**Locating a prescribed elastic constant C44 within crystals that contain molybdenum**

Which of 11 crystals that contain molybdenum has an elastic constant C44 of 91 GPa, within 6 GPa? The elastic constant C44 is calculated with PET-MAD-S 1.6 in UPET, one candidate at a time. Previous calculations provide the following formation energy for the candidates.

```
candidate  structure  formation energy (eV/atom)
NbV2Mo2C5     I4/mmm                     -0.3053
MoB2          P6/mmm                     -0.2835
AgIrRuMo        P3m1                      0.1950
W2MoN3            R3                     -0.1926
Ta2Mo5        I4/mmm                     -0.1328
Zr2Mo2C3N       R-3m                     -0.5608
MoSiC2        P6_3mc                      0.2133
Ta2W2Mo         I4mm                     -0.1006
Hf2Mo2CN3      P-6m2                     -0.8803
TaMo2CN2       P-6m2                     -0.6811
WMo2N3         P-3m1                     -0.4465
```

Earlier results for crystals that contain molybdenum show that those with a higher formation energy mostly have a lower elastic constant C44. This guides the choice of candidates. The calculation for NbV2Mo2C5 comes first and yields 101 GPa. Above target, so the next candidate is MoB2, with a higher formation energy of -0.2835 eV/atom. It gives 144 GPa. Contrary to the rule of thumb, MoB2 lies further from the target. Factors other than the formation energy play a part. The search goes on. Since the value is above the target, the search moves to a higher formation energy. Ta2W2Mo, at -0.1006 eV/atom, yields 80 GPa. By a linear estimate, the target corresponds to a formation energy of about -0.1320 eV/atom. Among the remaining crystals, Ta2Mo5 at -0.1328 eV/atom is closest. It gives 89 GPa. This matches 91 GPa within the tolerance. The search ends here.